# Controlling the mean nearest-neighbour distance of GeBi2Te4 (single layer) with the biaxial strain in its plane

The task is to find the biaxial strain in its plane that gives GeBi2Te4 (single layer) a mean nearest-neighbour distance of 3.0515 Å within 0.0020 Å. Each run is an r2SCAN+SOC calculation in the unnamed code. The set of possible settings is fixed: 0, +1, +2 and +4 %.

The first run, at 0 %, gives 3.0304 Å.

So far the value is too low. The next setting follows from the fact that stretching a crystal usually moves its atoms apart, which points to +2 %. Its result is 3.0507 Å.

That result is within the tolerance of the target, which ends the search.